Using LDA in GPAW 26.7.0, we searched for the strain along [110] under uniaxial stress at which the transverse strain of CdSe (zinc blende) equalled 0.18 % within 0.04 %. The available settings were -1, -0.5, +0.5 and +1 %, and no calculations were made between or beyond them.

The search started with a run at -1 %, which gave 0.36 %. Given a value that was too high, and given that a crystal that is stretched in one direction usually shrinks across it, the search moved to -0.5 %. The calculation returned 0.18 %. With the result inside the tolerance around the target of 0.18 %, the search finished after two runs.